Finding a target substitution energy among tin-doped crystals

I looked among 15 tin-doped crystals for a substitution energy of 2.11 eV, within 0.20 eV. The substitution energy was calculated for one candidate after another, with SevenNet-l3i5 in SevenNet.

For each candidate, the distance to the site's neighbours is already known from earlier calculations. I collect these values in the following table.

| candidate | crystal structure | defect | mean distance to neighbours (Å) |
|---|---|---|---|
| Y2Sc2InN5 | R3m | Sn-doped, cell of 40 atoms | 2.29 |
| LiAlS2 | P3m1 | Sn-doped, cell of 36 atoms | 2.73 |
| In | I-43m | Sn-doped, cell of 29 atoms | 3.64 |
| NaBi2 | cubic Laves | Sn-doped, cell of 24 atoms | 3.22 |
| Ag2GeS3 | Cmc2_1 | Sn-doped, cell of 36 atoms | 2.45 |
| MgZnO2 | Pm | Sn-doped, cell of 24 atoms | 2.27 |
| SrLiTiH6 | F-43m | Sn-doped, cell of 36 atoms | 1.94 |
| AlF3 | Cmcm | Sn-doped, cell of 24 atoms | 2.13 |
| GaInP2 | Pmn2_1 | Sn-doped, −2.25% biaxial strain in the (001) plane, cell of 32 atoms | 2.53 |
| AlInSbAs | P3m1 | Sn-doped, cell of 36 atoms | 2.76 |
| Al7Ga | Cmmm | Sn-doped, cell of 32 atoms | 2.99 |
| AlGa3InSb5 | R3m | Sn-doped, cell of 30 atoms | 2.78 |
| GaTe | rock salt | Sn-doped, cell of 54 atoms | 3.08 |
| AlIn5As6 | Cm | Sn-doped, cell of 24 atoms | 2.69 |
| Al3Ga2InN6 | P3m1 | Sn-doped, cell of 36 atoms | 2.11 |

I relied on a trend seen in earlier results for tin-doped crystals: where the distance to the site's neighbours is larger, the substitution energy mostly falls.

1. A first run for Sn-doped Y2Sc2InN5 gives 0.11 eV.
2. That is too low, so I turned next to a crystal with a smaller distance to the site's neighbours: Sn-doped SrLiTiH6, whose distance to the site's neighbours is 1.94 Å. It gives 2.02 eV.

I therefore take this crystal as the answer to the search, after two runs in total.